For Ge2Pb5C3 (P3m1), the pressure was varied to bring the volume per atom to 23.9 Å³, within 0.1 Å³. Each run was an r2SCAN calculation in VASP. For this question, the available settings were 0, 1.5, 3 and 4.5 GPa, and each run used one of these values.

At 3 GPa, the first calculation gave 22.3 Å³. At this point the value was too low. From physics, pressure lowers the volume per atom. Following this, 1.5 GPa was run next and gave 23.0 Å³. The last two runs, joined by a straight line, pointed to about −0.4 GPa. Since the nearest available setting was 0 GPa, the run was made there. It gave 23.8 Å³. This was close enough to 23.9 Å³: 0 GPa gave 23.8 Å³, and the search was finished after three runs.

The following table summarises the runs described above in the order in which they were performed.

```
pressure (GPa),volume per atom (Å³)
3,22.3
1.5,23.0
0,23.8
```